This workflow searches for the biaxial strain in the (10-10) plane that brings the volume per atom of AlGaO3 (R3c) to 9.126 Å³ (tolerance 0.020 Å³). Each run is a PBEsol calculation in VASP. No intermediate settings are available, as runs are limited to -1.5, -0.75, 0, +0.75 and +1.5 %.

The first run, at +0.75 %, gives 9.204 Å³.
Because stretching a crystal usually gives it more volume and the current value is too high, the workflow selects 0 % as the next setting. It returns 9.114 Å³.
The result is close enough to 9.126 Å³, and the search stops here after two runs.
Between the runs made, the value of 9.126 Å³ itself would be reached at approximately +0.100 %.